## Crystals of three elements: screening for a given basal-plane phonon-limited resistivity at 300 K

This page records a search among 9 crystals of three elements for a basal-plane phonon-limited resistivity at 300 K of 11.1 μΩ cm (tolerance 1.0 μΩ cm). Calculations were done one by one with r2SCAN in the unnamed code. I collected the Drude plasma energy of the candidates from earlier calculations in this table:

| candidate | structure | Drude plasma energy (eV) |
|---|---|---|
| ZrTiC | R3m | 3.64 |
| Sc2PSe | R-3m | 4.42 |
| TiTa2Mo3 | P4/mmm | 7.36 |
| ZrNbN | P3m1 | 3.08 |
| YAl2Si2 | P-3m1 | 4.73 |
| NbW2C3 | P-6m2 | 3.99 |
| Al3Rh2Ru | P4/mmm | 4.97 |
| TiMoN | P3m1 | 4.99 |
| Zr2CN | P-3m1 | 4.38 |

I chose the next candidate using a trend from earlier results for crystals of three elements: where the Drude plasma energy is higher, the basal-plane phonon-limited resistivity at 300 K is mostly lower.

1. The first candidate is Sc2PSe, and its basal-plane phonon-limited resistivity at 300 K comes out as 15.3 μΩ cm.
2. Above the target, so I went to a higher Drude plasma energy. Al3Rh2Ru (4.97 eV) gives 5.5 μΩ cm.
3. From a linear estimate over the last two runs, the Drude plasma energy should be about 4.66 eV. The closest remaining candidate is YAl2Si2 at 4.73 eV, which gives 10.6 μΩ cm.

That matches the target of 11.1 μΩ cm within the tolerance, so this crystal is the one, found after three runs.